### Tuning the volume per atom of HfNb4C2N3 (R3m) by pressure

The aim here is a volume per atom of 10.40 Å³ for HfNb4C2N3 (R3m), accurate to 0.03 Å³, and the setting to vary is the pressure. All runs use PBEsol in VASP. We should keep in mind that runs can only be made at the following settings: 0, 4, 8 and 16 GPa.

A first run at 0 GPa yields 10.91 Å³. The value so far is too high. Since pressure lowers the volume per atom, the next setting should lie on the side this indicates, and so we take 8 GPa, which gives 10.64 Å³. Treating the last two runs as lying on a straight line, the target falls at about 15.1 GPa. At 16 GPa, the nearest available setting, we find 10.41 Å³. This result is within the tolerance, so the search is finished.

The following table gathers the runs from the preceding steps, kept in their original order.

\begin{tabular}{lr}
\hline
pressure (GPa) & volume per atom (Å³) \\
\hline
0 & 10.91 \\
8 & 10.64 \\
16 & 10.41 \\
\hline
\end{tabular}